Screening copper-doped crystals by substitution energy

We want to find, among 14 copper-doped crystals, a crystal whose substitution energy is 1.28 eV, allowing 0.10 eV. The substitution energy is calculated for one candidate after another with PET-OMat-S in UPET. The following table lists the distance to the site's neighbours for each candidate, taken from earlier calculations.

```
candidate,crystal structure,defect,mean distance to neighbours (Å)
MgSnO3,R-3,"Cu-doped, cell of 40 atoms",2.163
Ta,bcc,"Cu-doped, cell of 32 atoms",2.825
AgAu3,Cu3Au type,"Cu-doped, cell of 32 atoms",2.883
ZnHgS2,R3m,"Cu-doped, cell of 28 atoms",2.351
Pt4Si3Ge,Pm,"Cu-doped, cell of 32 atoms",2.668
MnAlFeAu,F-43m,"Cu-doped, cell of 32 atoms",2.534
LiPd2Sn,Heusler,"Cu-doped, cell of 32 atoms",2.727
MgZnO2,P3m1,"Cu-doped, cell of 32 atoms",2.012
MgAg3,I4/mmm,"Cu-doped, cell of 32 atoms",2.889
TaNbAl6,Cmmm,"Cu-doped, cell of 32 atoms",2.787
MnNi9Pt2,Cmmm,"Cu-doped, cell of 24 atoms",2.532
K2PtC2,P-3m1,"Cu-doped, cell of 30 atoms",1.890
MgHgS2,Cm,"Cu-doped, cell of 32 atoms",2.325
Ti2ZnCdO6,R3,"Cu-doped, cell of 40 atoms",2.210
```

In earlier results for copper-doped crystals, the distance to the site's neighbours and the substitution energy mostly move in opposite directions: a larger distance to the site's neighbours tends to come with a lower substitution energy. This informs which candidate we take. We start with Cu-doped LiPd2Sn, which gives 1.02 eV. Too low. The next candidate, Cu-doped Pt4Si3Ge, has a smaller distance to the site's neighbours of 2.668 Å and gives 1.24 eV. This crystal satisfies the requirement, and we can stop after two runs.